The density of Zr2HfTiO8 (I-42m) depends on the biaxial strain in the (110) plane. We look for the setting that gives 6.62 g/cm³, within 0.01 g/cm³. Each run uses PET-OMat-S in UPET 0.3.1. Our data set gives results at -1.5, -0.75, 0, +0.75 and +1.5 % only.

The first run, at +1.5 %, gives 6.55 g/cm³.

Physics points the way here: stretching a crystal usually lowers its density. With the value too low, we pick +0.75 %. The result is 6.59 g/cm³.

A straight line through the last two runs reaches the target at about +0.19 %. The nearest available setting is 0 %. It gives 6.62 g/cm³.

We are within the tolerance now, and the search stops after three runs.